Goal of this workflow: a minimum direct gap of 2.208 eV (within 0.020 eV) for Ta3NbO10 (Pm), reached by adjusting the strain along [010] under uniaxial stress. Each run is a PBE calculation in VASP. The settings available for a run are -1, -0.5, 0, +0.5 and +1 %, and nothing in between.

We start at -0.5 % and get 2.619 eV.

That is too high, and one run does not tell us which way to go, so we try 0 % next. It gives 2.426 eV.

Drawing a straight line through the last two points puts the target near +0.56 %. We run at +0.5 %, the closest setting we can use, and get 2.273 eV.

That moved in the right direction, though not far enough. The next run is at +1 %, further on, and gives 2.164 eV.

No available setting meets the target. Neighbouring settings +0.5 % and +1 % bracket 2.208 eV, yet both results fall outside the tolerance. Of the two, +1 % comes closest at 2.164 eV, and linear interpolation puts the target near +0.80 %.